From 12 crystals of space group Cm, a crystal is to be identified whose longitudinal speed of sound is 3.648 km/s, within 0.200 km/s. The longitudinal speed of sound is obtained one candidate at a time from PET-OMat-S calculations in UPET 0.3.1.

Earlier calculations give the following values of mean nearest-neighbour distance for the candidates.

| candidate | mean nearest-neighbour distance (Å) |
|---|---|
| Ga3In3As4P2 | 2.4924 |
| Ga3Sn | 2.5982 |
| Ru3Te5Se | 2.5964 |
| Li2AlGa2Sn | 2.6762 |
| In6Sb5As | 2.8095 |
| AlIn4Sb5 | 2.8028 |
| TaNbO5 | 1.8969 |
| Cs4Sb3AsP2 | 3.0105 |
| Co2NiRuSi8 | 2.3364 |
| BaSr3Pb4 | 3.3567 |
| YSc2In3N6 | 2.3017 |
| Ta3Si5Ge | 2.6933 |

The choice is guided by earlier results for crystals of space group Cm: where the mean nearest-neighbour distance is larger, the longitudinal speed of sound mostly takes a smaller value.

1. The first crystal calculated is TaNbO5, with a result of 4.692 km/s.
2. As the value exceeds the target, the next candidate should have a larger mean nearest-neighbour distance. This is YSc2In3N6, at 2.3017 Å, which gives 6.652 km/s.
3. Against the rule of thumb, the result for YSc2In3N6 lies further from the target. Evidently the mean nearest-neighbour distance does not account for everything, and the search goes on. As the value exceeds the target, the next candidate should have a larger mean nearest-neighbour distance. This is Cs4Sb3AsP2, at 3.0105 Å, which gives 2.007 km/s.
4. A straight line through the last two results puts the target at a mean nearest-neighbour distance of about 2.7601 Å. Of the crystals left, AlIn4Sb5 comes nearest, with 2.8028 Å. It gives 3.557 km/s.

This crystal therefore satisfies the condition, and the search ends after four runs.